## Adjusting strain along [111] under uniaxial stress to reach a specified density in LaAlO3 (cubic perovskite)

Target: a density of 6.63 g/cm³ (tolerance 0.01 g/cm³) for LaAlO3 (cubic perovskite), to be reached by adjusting the strain along [111] under uniaxial stress. Method PET-OMAD-S, code UPET 0.3.1. Runs are possible at -3, -1.5, 0, +1.5 and +3 % only.

Starting at 0 % gives 6.50 g/cm³.

The current value is too low. Since stretching a crystal usually lowers its density, the next run uses −3 %, which gives 6.63 g/cm³.

This is within the tolerance, and the search ends after two runs.